The question here is which biaxial strain in the (001) plane brings the mean nearest-neighbour distance of Hf2N2O (C2/m) to 2.095 Å within 0.001 Å. It is answered with PBEsol calculations in VASP. At settings other than -2, -1, 0, +1 and +2 %, no runs could be done.

We start at 0 %, which gives 2.110 Å. Up to this point the value was too high. It is known that stretching a crystal usually moves its atoms apart, so the search moved to −1 % and obtained 2.102 Å. A linear estimate based on the last two runs points to about −1.9 %. We therefore run at −2 %, the closest available setting, and obtain 2.095 Å. This is within the tolerance, so the search ended after three runs.